This study identifies, by calculation, the pressure required for the basal-plane Drude plasma energy of NbB2 (P6/mmm) to equal 8.60 eV within 0.01 eV. All runs use r2SCAN as implemented in the unnamed plane-wave code. Runs are available exclusively at 0, 2, 4 and 6 GPa, and no intermediate settings were examined.

An initial run at 2 GPa yields 8.53 eV.

As the result lies below the target and the direction of change is not yet known, a second calculation is carried out at 6 GPa. It gives 8.60 eV. This value meets the target within the tolerance, and no further calculations are required.